The task is to find the biaxial strain in the (0001) plane at which Na6S5O (P31m) has a volume per atom of 20.40 Å³, to within 0.03 Å³. The calculations use PBEsol in VASP. The available settings are -1.5, -1, -0.5 and 0 %, and no others can be used for a run.

The starting run at 0 % comes out at 20.76 Å³.

At this point the value is too high. Recall that stretching a crystal usually gives it more volume. Following this, we move to −0.5 %, which gives 20.58 Å³.

The linear estimate from the two latest results is about −1.00 %. The closest setting to that is −1 %, which gives 20.41 Å³.

This meets the target: at −1 % the result is 20.41 Å³, within range of 20.40 Å³, after three runs.